For KLaTi2O6 (P4/mmm), the share of O replaced by N was sought at which the lattice parameter c equalled 7.80 Å to within 0.01 Å. The runs used PBEsol in VASP. Runs were possible only at the following settings: 0, 4.17, 8.33 and 16.67 %.

At 4.17 %, the first run gave 7.84 Å. Being too high, the first result alone did not indicate which way to move. A second run at 8.33 % gave 7.88 Å. From the last two runs, a linear estimate placed the target near 0.0 %. The nearest available setting, 0 %, gave 7.80 Å. With the result within the tolerance around the target of 7.80 Å, the search was complete after three runs.